Target: a minimum direct gap of 0.964 eV within 0.100 eV. Candidates: 13 crystals that contain sulfur. Calculations: HSE06@PBE, GPAW, one at a time. Before these calculations, the structures had been relaxed with PBE. The mean atomic mass of each candidate is already known:

| candidate | structure | mean atomic mass (u) |
|---|---|---|
| Pb4TeS3 | C2/m | 131.57 |
| Ga2SeS | Pmn2_1 | 62.62 |
| Ca2SeS | P-6m2 | 47.80 |
| Mg2ZnTe2S | P3m1 | 66.88 |
| K5LiS6 | Amm2 | 32.90 |
| Ba2LaNbS6 | C2/m | 69.88 |
| Ge4Se5S3 | C2 | 65.13 |
| Zn3Cd2Hg3S8 | P3m1 | 79.95 |
| Ba2SI2 | Ibam | 112.10 |
| Zn2CdTeS2 | Imm2 | 72.48 |
| Zn6TeS5 | Cm | 56.68 |
| Cd4Se3S | P-43m | 89.83 |
| ZnCd2S3 | I-4m2 | 64.40 |

The choice is guided by earlier results for crystals that contain sulfur, in which those with a higher mean atomic mass mostly have a smaller minimum direct gap.

Starting with Ge4Se5S3, the minimum direct gap comes out as 2.779 eV. Too high, so a crystal with a higher mean atomic mass is next: Ba2SI2, with mean atomic mass 112.10 u. It gives 3.695 eV. Result for Ba2SI2: further from the target, against expectation from mean atomic mass. The search continues nonetheless. Since the last result is too high, the next candidate has a higher mean atomic mass: Pb4TeS3, at 131.57 u, giving 0.969 eV. The target is 0.964 eV, and this crystal meets it. Total: three runs.